## Picking a candidate from crystals that contain zinc by minimum direct gap

The question is which of 13 crystals that contain zinc has a minimum direct gap of 2.4 eV, within 0.1 eV. We calculate the minimum direct gap one candidate at a time with HSE06@PBE in GPAW. All structures used here come from an earlier relaxation with PBE. We already have the mean atomic mass for all candidates, as shown in the table.

```
candidate          mean atomic mass (u)
MgZn3Se4 (Cm)                        67
ZnSnO2 (R3m)                         54
ZnIn2Se4 (I-4)                       87
Zn3TeSeS (P3m1)                      72
ZnAs (Pbca)                          70
Zn3CdTe4 (Amm2)                     102
Mg3Zn3Se5S (Cm)                      58
ZnSiN2 (R3m)                         30
Zn8Te3SeS4 (P3m1)                    70
MgZnS2 (R-3m)                        38
Zn2Cd3TeSe4 (Cm)                     91
ZnCd2Se3 (P3m1)                      88
HfZnO3 (R3c)                         58
```

For crystals that contain zinc, earlier results point to a trend: as the mean atomic mass goes up, the minimum direct gap mostly goes down. So a higher mean atomic mass suggests a smaller minimum direct gap, and we pick accordingly.

1. First up is ZnIn2Se4, with a minimum direct gap of 1.7 eV.
2. We fell short, so the next pick has a lower mean atomic mass. That is Zn3TeSeS, with 72 u, giving 1.1 eV.
3. The result for Zn3TeSeS moved away from the target, against the rule of thumb, so mean atomic mass is clearly not the whole story. We carry on. Since the value is too low, we try ZnSnO2, which has a lower mean atomic mass of 54 u. Result: 2.0 eV.
4. Linear estimate from the last two results: a mean atomic mass of about 46 u. Among the candidates left, MgZnS2 is closest (38 u) and gives 2.5 eV.

This crystal fits the requirement, which wraps up the search after four runs.